The question is which of these 14 crystals that contain zinc has a bulk modulus of 62.05 GPa, within 4.00 GPa. The bulk modulus is calculated with SevenNet-l3i5 in SevenNet, one candidate at a time.

For each candidate, the formation energy from earlier calculations is as follows.

```
candidate     structure  formation energy (eV/atom)
Zn3Cd2Te2S3         R3m                       -0.55
ZnRePb2O6         Fm-3m                       -1.30
Mg2Zn2Cd2SO5         Cm                       -1.47
Zn2Cd2Te3Se         R3m                       -0.51
MgZnCdO3           P3m1                       -1.64
ZnCdSi2As4          I-4                       -0.16
ZnHgTeSe           P3m1                       -0.36
ZnCuTe2            P3m1                       -0.22
MgZn7Cd2Te10         Pm                       -0.51
MgZn2SeS2          P3m1                       -0.97
ZnCd2HgTe4         P3m1                       -0.38
ZnAg2GeSe2S2       Fmm2                       -0.33
CaZnCdO3           P3m1                       -1.70
ZnCdO2            P-4m2                       -1.19
```

Among crystals that contain zinc, a higher formation energy has mostly gone with a lower bulk modulus in earlier results, so the next candidate is chosen accordingly. First up is Mg2Zn2Cd2SO5. Its bulk modulus comes out at 92.58 GPa. The result is above the target, so I moved to a crystal with a higher formation energy, namely MgZn2SeS2 at -0.97 eV/atom. It gives 60.73 GPa. With this result inside the tolerance, the search is complete after two runs.